Selecting one of the crystals of space group R32 that contain oxygen by its band gap

The search looks among 8 crystals of space group R32 that contain oxygen for one with a band gap of 3.72 eV, within 0.10 eV. Each candidate is calculated in turn with G0W0@PBE in VASP. The calculations used structures relaxed beforehand with r2SCAN. The table lists the candidates with their known mean atomic mass.

| candidate | mean atomic mass (u) |
|---|---|
| YAlO3 | 32.8 |
| La2ZrPbO6 | 67.2 |
| SrTiAl2O6 | 28.5 |
| Sc2ZrPbO6 | 48.4 |
| LaSc2SbO6 | 44.7 |
| ZrAl2PbO6 | 44.8 |
| CaHfAl2O6 | 36.9 |
| CaTiAl2O6 | 23.8 |

For crystals of space group R32 that contain oxygen, earlier results link a higher mean atomic mass with a smaller band gap in most cases. The choice of the next candidate followed this rule.

The first calculation, for LaSc2SbO6, gives 1.76 eV.

This falls short of the target. SrTiAl2O6 is chosen next, since its mean atomic mass of 28.5 u is lower. The result is 3.38 eV.

The last two results define a straight line. It reaches the target near a mean atomic mass of 25.1 u. CaTiAl2O6, with 23.8 u, is closest. It yields 3.76 eV.

The search ends with CaTiAl2O6. Its value of 3.76 eV meets the target.